Target formation energy among crystals that contain molybdenum

Which of 12 crystals that contain molybdenum has a formation energy of -0.800 eV/atom, within 0.040 eV/atom? The formation energy is calculated with PET-OMat-S in UPET, one candidate at a time. The table lists the mean nearest-neighbour distance of each candidate, as obtained in earlier calculations.

| candidate | structure | mean nearest-neighbour distance (Å) |
|---|---|---|
| Ti3Mo2N5 | Immm | 2.1041 |
| Zr2TiMoN4 | P3m1 | 2.2335 |
| Mn3AuIrMo3 | Pm | 2.5279 |
| LiMo6S8 | R-3 | 2.4250 |
| WMoN2 | Pmma | 2.1824 |
| MoN | I4/mmm | 2.0840 |
| Cr3Mo3Si2 | R32 | 2.4236 |
| MoAs | P6_3/mmc | 2.5549 |
| Li12CrMoN8 | P-4m2 | 1.9440 |
| Ti2NbMoSi8 | C222 | 2.5259 |
| TiAl3Ni3Mo | R3m | 2.4890 |
| VMoAs2 | P-3m1 | 2.5199 |

Earlier results for crystals that contain molybdenum show that a larger mean nearest-neighbour distance mostly goes with a higher formation energy. This guides the choice among the candidates.

First candidate: MoN, giving -0.267 eV/atom. To bring the value down, Li12CrMoN8 with a smaller mean nearest-neighbour distance (1.9440 Å) is calculated next: -0.782 eV/atom. The value falls inside the tolerance, so the search stops with this crystal.